Films with (100) faces: picking a crystal with the desired electron affinity

The question is which of these 12 films with (100) faces has an electron affinity of 3.202 eV, within 0.100 eV. The electron affinity is calculated with HSE06@PBE in GPAW 26.7.0, one candidate at a time. Before these calculations, the structures had been relaxed with PBE.

For each candidate, the band gap from earlier calculations is as follows.

```
candidate	crystal structure	film	band gap (eV)
Al2GaAs3(100)	Imm2	6.1 Å	0.960
CaPbB4C4(100)	I422	8.1 Å	0.844
Zn2CdSeS2(100)	Imm2	6.0 Å	2.837
SrI2(100)	Pnma	18.9 Å	4.748
ZrHfO4(100)	P2_1	15.3 Å	5.368
Si3Ge2(100)	C2/m	11.4 Å, H-capped	1.721
SrClF(100)	P4/nmm	10.4 Å	6.425
GaInP2(100)	Pmn2_1	8.1 Å	2.384
Ta2O5(100)	Cmmm	9.7 Å	4.110
Ga2AsP(100)	Pmn2_1	4.0 Å	2.620
MgZn2SeS2(100)	I-4m2	8.0 Å	3.309
CsClO3(100)	Pmn2_1	6.6 Å	6.554
```

In earlier results for films with (100) faces, the band gap and the electron affinity mostly move in opposite directions. A larger band gap therefore points to a smaller electron affinity, and that guides the choice.

1. First up is SrI2(100). Its electron affinity comes out at 2.142 eV.
2. To bring the value up, the next candidate has a smaller band gap: Zn2CdSeS2(100) (2.837 eV). The result is 3.679 eV.
3. Drawing a straight line through the last two results gives a band gap of roughly 3.430 eV. The closest remaining match is MgZn2SeS2(100) at 3.309 eV, with a result of 3.425 eV.
4. Linearly, the last two results point to a band gap near 3.723 eV. The next candidate is Ta2O5(100), whose band gap of 4.110 eV is nearest, and it gives 3.231 eV.

That result is within the tolerance of the target, so this is the crystal the search was after.